Screening crystals that contain cadmium for a set Debye temperature

Which of 12 crystals that contain cadmium has a Debye temperature of 194.3 K, within 7.0 K? We calculate the Debye temperature of one candidate at a time with PBEsol in VASP 6.6.1.

We already know the mean atomic mass for all candidates. Here are the values.

\begin{tabular}{lr}
\hline
candidate & mean atomic mass (u) \\
\hline
CdSe (NiAs type) & 96 \\
MgCd2SeS2 (P3m1) & 65 \\
Cd2Hg3Te4Se (Imm2) & 142 \\
CsKCdSe2 (P-4m2) & 88 \\
Zn3CdO4 (P-43m) & 47 \\
Mg3Zn2CdSe6 (P3m1) & 66 \\
RbCdSb (P4/nmm) & 107 \\
CdHg3S4 (P-43m) & 105 \\
ScInCdO4 (R3m) & 48 \\
AlCdSbSe (R3m) & 85 \\
Cd2SeS (Pmn2\_1) & 84 \\
CdSnSb2 (I-42d) & 119 \\
\hline
\end{tabular}

The search draws on a trend in earlier results for crystals that contain cadmium. Those with a higher mean atomic mass mostly show a lower Debye temperature.

1. ScInCdO4 goes first, with a Debye temperature of 350.4 K.
2. That is too high, so we pick a crystal with a higher mean atomic mass: CdSnSb2, with 119 u. It gives 182.6 K.
3. A linear estimate from the last two results points to a mean atomic mass near 114 u. The closest candidate left is RbCdSb, at 107 u, which yields 155.8 K.
4. RbCdSb goes the wrong way, which shows that the mean atomic mass alone does not decide the outcome. We carry on. Since the value lies below the target, we choose CsKCdSe2 for its lower mean atomic mass, 88 u. Its result is 148.0 K.
5. The result for CsKCdSe2 moves away from the target, against the rule of thumb, so the mean atomic mass is not all that counts. The search continues. Since the value lies below the target, we choose Mg3Zn2CdSe6 for its lower mean atomic mass, 66 u. Its result is 229.2 K.
6. Drawing a straight line through the latest two points, we expect the target at a mean atomic mass of about 75 u. Cd2SeS, with 84 u, is the nearest choice and returns 198.9 K.

With that, the search finds its crystal and ends.